Finding the biaxial strain in the (010) plane that gives GeSnSb2Te5 (Cm) a chosen volume per atom

Our target is a volume per atom of 30.30 Å³ for GeSnSb2Te5 (Cm), with a tolerance of 0.09 Å³. The setting we vary is the biaxial strain in the (010) plane, and each run uses LDA in CP2K 2026.2. In this workflow the setting can take the values -1, 0, +1 and +2 % and nothing in between.

Our first setting is 0 %. The result is 30.86 Å³. So far the result is too high, and stretching a crystal usually gives it more volume. The search therefore moves to -1 %, on the side that corrects this, and obtains 30.27 Å³. This meets the target within the tolerance, and the search is complete after two runs.